The aim was to find the biaxial strain in the (001) plane that brings the in-plane stress of ZrTiSiGe (Pm) to 2.03 GPa, within a tolerance of 0.40 GPa, on the basis of PBEsol calculations carried out in GPAW. Runs can be carried out only at -1.5, -0.75, +0.75 and +1.5 %, with no intermediate settings.

The first run, at -0.75 %, gives -1.95 GPa. It is known that more stretching needs more tensile stress. As the value reached so far is too low, the search moves to the side this points to, where +1.5 % gives 3.71 GPa.

A straight line through the last two runs reaches the target at about +0.83 %. The nearest available setting is +0.75 %, which gives 1.89 GPa. The run at +0.75 % gives 1.89 GPa and thus meets the target, which completes the search after three runs.